Finding a crystal with a chosen electron affinity among films with (100) faces

Using SIESTA with PW91, I determine which of 11 films with (100) faces has an electron affinity of 3.234 eV, to within 0.100 eV, by calculating one candidate after another. The crystal structures were relaxed beforehand with PBEsol.

Before starting, I collect the known band gap of each candidate from earlier calculations in a table.

```
candidate       crystal structure    film  band gap (eV)
GaIn4Sb5(100)                Imm2   9.1 Å           0.79
LaTaSi2O8(100)              I-4m2   6.9 Å           3.16
AlIn2P3(100)                I-4m2   6.1 Å           0.50
Mg4CdS5(100)                I-4m2   8.1 Å           2.87
ZrO2(100)                P4_2/nmc   3.6 Å           3.53
Sr2ZrHfO6(100)               I4/m  11.5 Å           3.87
CsRbSe(100)                P4/nmm   8.6 Å           1.70
In2O3(100)                   C2/m  17.4 Å           0.78
MgZnO2(100)                Pmn2_1   8.2 Å           2.33
Sc3Ga2N5(100)                C2/m  18.0 Å           0.90
In3SbAs2(100)               I-4m2   6.6 Å           0.24
```

In earlier results for films with (100) faces, the ones with a larger band gap have mostly shown a smaller electron affinity. This guides which candidate I try next.

I start with MgZnO2(100). Its electron affinity comes out as 3.358 eV.

The last value is too high. I continue with Mg4CdS5(100), whose band gap of 2.87 eV is larger, and get 3.188 eV.

The result is close enough to 3.234 eV, so this crystal is my answer.